This section looks for a crystal among 12 crystals of four elements whose effective hole mass is 0.21 mₑ, within 0.04 mₑ. Candidates are calculated one after another with PBE in GPAW. These calculations start from structures that had already been relaxed with r2SCAN.

From earlier calculations, the candidates have the following values of the band gap.

| candidate | band gap (eV) |
|---|---|
| BaZr2PbO6 (Amm2) | 3.44 |
| Mg3ZnCd2Te6 (P31m) | 1.34 |
| CsLiAu2Cl6 (I-4m2) | 0.47 |
| CaZrAl2O6 (P4/mmm) | 1.79 |
| HfTiPb2O6 (Fm-3m) | 2.42 |
| Ca2TiSnO6 (P4/mmm) | 1.92 |
| Mg3Zn3Se5S (Cm) | 1.71 |
| InCdS2Cl (P2/m) | 0.62 |
| Li2AsPS6 (Cm) | 1.44 |
| Ba2TiSnO6 (P4/mmm) | 2.49 |
| SnPbCl2F2 (P4mm) | 2.58 |
| Zn2Cd3HgTe6 (Cm) | 0.43 |

Among crystals of four elements, a larger band gap has mostly gone with a larger effective hole mass in earlier results, and the search uses this as a guide. The search begins with Ca2TiSnO6, which gives 1.16 mₑ. That is too high, so a crystal with a smaller band gap comes next: CsLiAu2Cl6, with 0.47 eV. It gives 0.19 mₑ. Here the search is complete. This is the crystal that matches 0.21 mₑ.